The share of Si replaced by Sn at which Si (diamond) reaches a target transverse speed of sound

This section searches for the share of Si replaced by Sn that brings the transverse speed of sound of Si (diamond) to 3.05 km/s, within 0.06 km/s. All runs use PBE in VASP 6.6.1. We can only run the calculations at 0, 37.5, 50, 75 and 100 %.

We begin with a run at 75 %, which gives 2.30 km/s.

We are below the target but cannot yet tell which way to go, so we run at 50 % as well. This gives 2.93 km/s.

Since the last step brings us closer without reaching the target, we go on to 37.5 %, which gives 3.22 km/s.

Settings 37.5 % and 50 % sit next to each other, and their results enclose 3.05 km/s. Neither one is close enough, so the search ends without a match. The nearest result comes from 50 % (2.93 km/s). Interpolating linearly between them gives about 45 %.